The density of MnBi2Te2Se2 (R3m) is to be brought to 7.384 g/cm³, within 0.010 g/cm³, by choosing the biaxial strain in the (0001) plane. The calculations use VASP 6.6.1 with rev-vdW-DF2. Calculations can be done at -2, -1, 0, +1 and +2 % and at no other setting.

Starting at 0 %, the result is 7.318 g/cm³. It is known that stretching a crystal usually lowers its density. With the current value too low, the search continues at −1 %, which yields 7.388 g/cm³. With this value the target of 7.384 g/cm³ is met, and no further run is needed.